**Finding the biaxial strain in the (0001) plane that gives WMoSe3S (P3m1) a target strain normal to the plane**

Calculations with GFN1-xTB, done in tblite 0.8.0, are used to find the biaxial strain in the (0001) plane at which the strain normal to the plane of WMoSe3S (P3m1) comes to 0.26 %, within a tolerance of 0.06 %. For reference, the available settings are -2, -1, +1 and +2 %, and no others.

Starting at +1 %, the calculation gives -0.29 %. A value that is too low calls for a change of setting, and a crystal that is stretched in a plane usually gets thinner across it. The next choice is -1 %, with a result of 0.27 %. This meets the target: at -1 %, the value is 0.27 %, after two runs in all.